This search covers 13 crystals that contain tungsten and targets a Fermi velocity of 6.3 ×10⁵ m/s within 0.2 ×10⁵ m/s. The Fermi velocity is calculated for each candidate in turn, with LDA in VASP 6.6.1. The geometries used here come from earlier relaxations with PBE.

The table below gives the known mean atomic mass of every candidate.

```
candidate  structure  mean atomic mass (u)
WMo        CsCl type                139.90
WSiC2           P3m1                 58.99
HfWN2          P-3m1                 97.59
VWN2          P4/mmm                 65.70
TiWCN           Pmm2                 64.43
WN           WC type                 98.92
NbW             Cmmm                138.37
NbWMo2          Cmm2                117.16
HfWN2          P-6m2                 97.59
TiWC            P3m1                 81.24
ZrWN2           R-3m                 75.77
WMo           P2_1/m                139.90
TaWN2           P3m1                 98.20
```

For crystals that contain tungsten, earlier results suggest that the Fermi velocity is mostly higher where the mean atomic mass is higher, and the search follows this trend.

1. Starting with ZrWN2, we obtain a Fermi velocity of 6.0 ×10⁵ m/s.
2. The value is too low, and TiWC, having a higher mean atomic mass of 81.24 u, is therefore examined. It gives 2.1 ×10⁵ m/s.
3. For TiWC, the value went the wrong way despite its mean atomic mass, which shows that other factors matter too. The search goes on. Since the value falls short, we try WMo (CsCl type), whose mean atomic mass is higher at 139.90 u. It gives 6.3 ×10⁵ m/s.

This crystal is the one we were looking for, and the search ends here after three runs.